**Selecting from crystals of three elements by volume per atom**

Which of these 12 crystals of three elements has a volume per atom of 9.452 Å³, within 0.700 Å³? We calculate the volume per atom with PBE in VASP, one candidate at a time.

Here are the candidates together with their known mean atomic mass.

<table>
<tr><th>candidate</th><th>mean atomic mass (u)</th></tr>
<tr><td>ZrCr6Ga6 (Immm)</td><td>63.20</td></tr>
<tr><td>Na3NiSb2 (Ibam)</td><td>61.86</td></tr>
<tr><td>Y3Ga9Pt2 (Immm)</td><td>91.74</td></tr>
<tr><td>CdPb2Se3 (Immm)</td><td>127.29</td></tr>
<tr><td>Sc2CN (P4/mmm)</td><td>28.98</td></tr>
<tr><td>LiMnF3 (P6_322)</td><td>23.77</td></tr>
<tr><td>HfAl2Ni2 (Pbcm)</td><td>69.97</td></tr>
<tr><td>Mn2CuSi4 (Cmcm)</td><td>40.82</td></tr>
<tr><td>NaClO4 (Cmcm)</td><td>20.41</td></tr>
<tr><td>Mn3B3C (P6_3/mmc)</td><td>29.89</td></tr>
<tr><td>Li4B2O5 (C2/c)</td><td>11.76</td></tr>
<tr><td>La5CoGe3 (P6_3/mcm)</td><td>107.93</td></tr>
</table>

The search is guided by a trend seen in earlier results for crystals of three elements, where a higher mean atomic mass mostly goes with a larger volume per atom.

1. Our first calculation is for NaClO4, with a result of 14.258 Å³.
2. That is too high, so we turn to a crystal with a lower mean atomic mass: Li4B2O5, with 11.76 u. It gives 9.133 Å³.

This crystal is the one we were looking for, since its result lies within the tolerance of the target.